We ask at which share of Y replaced by Lu the Debye temperature of YPtSb (half-Heusler) reaches 273.3 K, within 1.0 K, and answer with PBEsol calculations in VASP 6.6.1. Runs are available at 0, 25, 50, 75 and 100 % and at no other setting.

We start at 25 % and obtain 267.2 K. The value lies below the target. With only one run, the direction is unclear, so a second run at 50 % follows and gives 260.6 K. A straight line through the last two runs reaches the target at about 2 %. The nearest available setting, 0 %, gives 273.3 K. This is within the tolerance, so the search ends.